# Finding the share of Cs replaced by K that gives CsCl (CsCl type) a chosen refractive index

The refractive index of CsCl (CsCl type) is to be brought to 1.683, within 0.005, by choosing the share of Cs replaced by K. LDA calculations in VASP 6.6.1 are used. The possible settings are 0, 25, 50, 75 and 100 %. Values between them were not calculated.

The first run is made at 0 %. The result is 1.776. A result that is too high at an extreme setting leaves settings on one side only. The search therefore continued with 50 %. This run gave 1.728. A linear estimate from the last two runs puts the target near 97 %. The closest setting is 100 %, which gives 1.682. This is close enough to the target. The search took three runs in all.